Biaxial strain in the (001) plane as a handle on the minimum direct gap of PbTiO3 (P4mm)

What we want is the biaxial strain in the (001) plane at which PbTiO3 (P4mm) has a minimum direct gap of 1.92 eV, give or take 0.04 eV. To find it, we run PBEsol calculations in Quantum ESPRESSO 7.5. Here the choice is fixed in advance: a run is possible at -1, 0, +1 and +2 % and at no other setting.

First we try 0 %, which gives 2.36 eV. Since the value is above the target and one run doesn't show the direction, we add a second run at -1 %, which gives 2.67 eV. Put a straight line through the last two results and it crosses the target around +1.4 %. The closest setting on offer is +1 %, which gives 2.09 eV. Drawing a straight line through these two points, the target falls at roughly +1.6 %. We go to +2 %, the closest setting we can use, and get 1.91 eV. Close enough to 1.92 eV, and the search ends after four runs.